Calculations with GLLB-SC, run in GPAW 26.7.0, are used here to find which of 12 crystals of three elements has a band gap of 2.99 eV, within a tolerance of 0.30 eV, testing one candidate at a time. These calculations start from structures that had already been relaxed, using r2SCAN rather than the method applied here. The following table shows the mean atomic mass of each candidate, a property available before the search begins.

| candidate | structure | mean atomic mass (u) |
|---|---|---|
| BaGe6N8 | Imm2 | 46 |
| SrHfO3 | P4/mbm | 63 |
| CaCu2O2 | I4_1/amd | 40 |
| SrMgSe2 | P4/mmm | 67 |
| In3AsP2 | P3m1 | 80 |
| ZrTi3O8 | Pm | 30 |
| HfSiO4 | P-42_1m | 45 |
| AlPO4 | C222_1 | 20 |
| InAlSb2 | I-42d | 96 |
| RbYS2 | R-3m | 60 |
| Ca2AuSb | Heusler | 100 |
| KClO3 | Pnma | 25 |

For crystals of three elements, earlier results suggest a useful rule: where the mean atomic mass is higher, the band gap is mostly smaller. This helps decide which candidate to try. Starting with Ca2AuSb, we find a band gap of 0.86 eV. Too low, so we move to a lower mean atomic mass. The choice is In3AsP2, whose mean atomic mass is 80 u, and its result is 0.73 eV. Against expectation, the result for In3AsP2 is further from the target than before. The mean atomic mass is only part of the story, and the search proceeds. Since the value falls short, the search moves to RbYS2, whose mean atomic mass of 60 u is lower. It gives 4.57 eV. Joining the last two results with a straight line points to a mean atomic mass near 68 u. The closest remaining candidate is SrMgSe2, at 67 u, which yields 2.90 eV. This is close enough to the target of 2.99 eV, so this crystal is the one the search was looking for, found after four runs.